## Searching films with (010) faces that contain tungsten for a given surface energy

Which of these 13 films with (010) faces that contain tungsten has a surface energy of 2.7 J/m², within 0.1 J/m²? The surface energy is calculated with MACE-MPA-0 in MACE, one candidate at a time. The table below lists the mean nearest-neighbour distance of each candidate, taken from earlier calculations.

| candidate | crystal structure | film | mean nearest-neighbour distance (Å) |
|---|---|---|---|
| WSiGe(010) | Pmmn | 16.1 Å | 2.61 |
| TiAl6W(010) | C2/m | 9.5 Å | 2.63 |
| W2Mo(010) | Cmmm | 4.8 Å | 2.66 |
| WMoC(010) | Pna2_1 | 9.1 Å | 2.09 |
| Hf3WO8(010) | Cmmm | 6.9 Å | 2.00 |
| W2MoSi6(010) | Fmmm | 3.9 Å | 2.49 |
| MgWO4(010) | P2/c | 5.8 Å | 1.89 |
| NbWSi2Ge2(010) | Amm2 | 7.0 Å | 2.62 |
| W2Si3Ge(010) | Amm2 | 9.2 Å | 2.56 |
| NbW(010) | Cmme | 9.1 Å | 2.75 |
| WMoSi2Ge2(010) | Amm2 | 9.3 Å | 2.58 |
| TiAl5AgW2(010) | Fmm2 | 6.7 Å | 2.62 |
| WP2(010) | Cmc2_1 | 11.2 Å | 2.28 |

In earlier results for films with (010) faces that contain tungsten, the ones with a larger mean nearest-neighbour distance mostly had a higher surface energy as well. This serves as a guide for the search.

Starting with WSiGe(010), the calculation gives 1.7 J/m². Too low. Moving to a larger mean nearest-neighbour distance, the next choice is NbW(010) (2.75 Å), which yields 2.7 J/m². The result falls within the tolerance, so this crystal is the answer and no more candidates need checking.